**The pressure at which LiHgB2C2 (P-3m1) reaches a set lattice parameter a**

At which pressure does the lattice parameter a of LiHgB2C2 (P-3m1) come to 2.730 Å, within 0.001 Å? The search answers this with r2SCAN+D3(BJ)-ATM calculations in the unnamed plane-wave code. Calculations are available only at 0, 2, 4, 6 and 8 GPa.

A first calculation at 0 GPa yields 2.751 Å.

A result that is too high calls for a change of setting. The change is chosen because pressure usually shortens the lattice parameters. 2 GPa is taken next. It yields 2.743 Å.

A straight line through the last two runs reaches the target at about 5.2 GPa. The nearest available setting is 6 GPa. It gives 2.730 Å.

The result matches the target of 2.730 Å within the tolerance. No further run is needed.